At which pressure does the minimum direct gap of FeC5O5 (C2/c) hit 3.27 eV, within 0.01 eV? We find out by running rVV10 calculations in the unnamed plane-wave code. The settings available for runs are 0, 1, 2 and 3 GPa, and only those.

At 0 GPa, the first result is 3.40 eV. Run one was already at the end of the range, and the value was too high. That leaves one direction to go, so the next run used 1 GPa. Result: 3.34 eV. A linear estimate from the last two points puts the target near 2.2 GPa, so we run the closest setting, 2 GPa, and get 3.30 eV. The straight line through the two most recent runs hits the target around 2.7 GPa. At 3 GPa, the nearest available setting, we get 3.27 eV. Done. At 3 GPa the result is 3.27 eV, close enough to 3.27 eV, and it took four runs.